Calculations with GFN1-xTB in tblite are used to find at which biaxial strain in the (0001) plane the volume per atom of SiGe2Sn (R-3m) comes to 25.851 Å³, within 0.040 Å³. Only the settings 0, +0.75, +1.5 and +2.25 % can be used.

The first run, at 0 %, gives 25.608 Å³.
The value so far is too low. Since stretching a crystal usually gives it more volume, the next setting is +0.75 %. It gives 25.857 Å³.
This is within the tolerance, so the search ends.
By interpolation, a value of exactly 25.851 Å³ corresponds to about +0.732 %.